### Matching a wanted band gap with one of the crystals of space group C2 that contain oxygen

The task: among 11 crystals of space group C2 that contain oxygen, find one with a band gap of 2.39 eV, within 0.20 eV. Each candidate takes an r2SCAN+D3(BJ)-ATM calculation in the unnamed code, run one after another. Here are the candidates with their known mean atomic mass:

| candidate | mean atomic mass (u) |
|---|---|
| NbBr2O | 67.18 |
| Si2SnO6 | 30.10 |
| Na3LiNb4O12 | 31.98 |
| Bi4S3O3 | 98.01 |
| Bi4Se3O3 | 112.08 |
| MgHfSi2O7 | 33.72 |
| Y2TaNbO8 | 48.30 |
| Si2GeO6 | 24.98 |
| P4S3O3 | 26.81 |
| As4S3O3 | 44.39 |
| Si4GeSnO12 | 27.54 |

In earlier results for crystals of space group C2 that contain oxygen, the band gap mostly falls as the mean atomic mass rises, so a higher mean atomic mass points to a smaller band gap. This guides our choice.

Starting with MgHfSi2O7, we get a band gap of 5.55 eV. Since the value is too high, the next candidate has a higher mean atomic mass: Bi4S3O3 with 98.01 u, giving 1.25 eV. The result is below the target, so we move to a lower mean atomic mass. The crystal NbBr2O, at 67.18 u, gives 1.10 eV. This is a step in the wrong direction: NbBr2O breaks the rule of thumb. More than mean atomic mass matters here, and we keep looking. Since the value is too low, the next candidate has a lower mean atomic mass: As4S3O3 with 44.39 u, giving 2.44 eV. This crystal meets the target within the tolerance, and the search ends after four runs.